I search for the strain along [001] under uniaxial stress that gives Ba2ZrTiO6 (Fm-3m) a band gap of 2.334 eV (tolerance 0.008 eV), calculating with PBEsol in FLEUR. Before these calculations I had relaxed all crystal structures with LDA. Runs are possible at 0, +1, +2 and +3 % only, so I have to work with those points.

Run 1, at 0 %, gives 2.437 eV.

With the first run at an end of the range and its value too high, only settings on one side remain. I tried +2 % and got 2.352 eV.

The value moved toward the target without reaching it, so I continue to +3 % and get 2.312 eV.

Neither +2 % nor +3 % gets within the tolerance of the target, although 2.334 eV lies between their results and no setting lies between them. I record +2 % as closest, at 2.352 eV. By linear interpolation, 2.334 eV would be reached at about +2.4 %.

For reference, here are all the runs, in the order I ran them.

| strain (%) | band gap (eV) |
|---|---|
| 0 | 2.437 |
| 2 | 2.352 |
| 3 | 2.312 |